The number of layers at which the minimum direct gap of Ga2SeS (P-3m1) reaches 1.44 eV, within 0.04 eV, was determined by calculations with PBE+D3(BJ) in GPAW. The settings at which runs are possible are limited to 1, 2, 3 and 4 layers.

At 1 layer, the first run gave 2.34 eV.

Since the first run already used an extreme setting and its value came out too high, the search could only continue in one direction. The next run was made at 3 layers, which gave 1.57 eV.

The direction was right but the step too short, so the search went on to 4 layers, which gave 1.45 eV.

This lies within the tolerance, and the search was stopped after three runs.